Target: an effective hole mass of 0.49 mₑ, within 0.06 mₑ. Candidates: 12 crystals of space group C2/m. I calculate them one by one with PBEsol, in the unnamed code.

Earlier calculations give the minimum direct gap of each candidate:

| candidate | minimum direct gap (eV) |
|---|---|
| LuGaO3 | 2.78 |
| Ba3MoO6 | 2.44 |
| HfCu2Se3 | 0.55 |
| Si3GeO8 | 3.86 |
| Sc2Al2InN5 | 1.96 |
| CaMg2Hg3O6 | 2.32 |
| Mg2ZnHg3O6 | 1.70 |
| YSc8Ga2InN12 | 0.44 |
| SiGe3O8 | 2.25 |
| K2WO4 | 4.77 |
| LiNbO3 | 3.75 |
| Sc4Ga3N7 | 0.96 |

I rely on a trend seen in earlier results for crystals of space group C2/m: a larger minimum direct gap usually means a larger effective hole mass.

1. I begin with SiGe3O8 and get an effective hole mass of 1.27 mₑ.
2. Too high. Moving to a smaller minimum direct gap, the next choice is HfCu2Se3 (0.55 eV), which yields 0.37 mₑ.
3. A linear estimate gives a minimum direct gap of about 0.78 eV. Among the remaining candidates, Sc4Ga3N7 is closest with 0.96 eV. It gives 0.52 mₑ.

This is the crystal I was looking for.